Selection by formation energy from crystals of space group C2/m

The task in this entry is to find, among 14 crystals of space group C2/m, one whose formation energy is -1.59 eV/atom within 0.08 eV/atom. Each candidate is calculated separately with r2SCAN in the unnamed code. For each candidate, the table gives its mean nearest-neighbour distance from earlier calculations.

<table>
<tr><th>candidate</th><th>mean nearest-neighbour distance (Å)</th></tr>
<tr><td>Ba2PbBiO6</td><td>2.29</td></tr>
<tr><td>Cs2BiSbTe4</td><td>3.30</td></tr>
<tr><td>Ti2V2WMo</td><td>2.67</td></tr>
<tr><td>Sr4NbAlO8</td><td>2.11</td></tr>
<tr><td>ZrHfCN</td><td>2.29</td></tr>
<tr><td>Sc4AlN5</td><td>2.18</td></tr>
<tr><td>Ni3Sn4</td><td>2.58</td></tr>
<tr><td>BaMg2Hg3O6</td><td>2.06</td></tr>
<tr><td>Zr3Ti4N7</td><td>2.15</td></tr>
<tr><td>Ti5SnAs6</td><td>2.60</td></tr>
<tr><td>Ba2SrCaLi4Bi4</td><td>3.06</td></tr>
<tr><td>ZrTa2CrW2</td><td>2.71</td></tr>
<tr><td>Sn3Se2S</td><td>2.95</td></tr>
<tr><td>YIn4N5</td><td>2.30</td></tr>
</table>

Among crystals of space group C2/m, a larger mean nearest-neighbour distance has mostly gone with a higher formation energy in earlier results. I let this guide which candidate to try.

A first calculation, for YIn4N5, gives a formation energy of -0.35 eV/atom.

The value exceeds the target. Next comes BaMg2Hg3O6, with a smaller mean nearest-neighbour distance of 2.06 Å, and it gives -1.66 eV/atom.

The search is complete after two runs, since this is the crystal sought.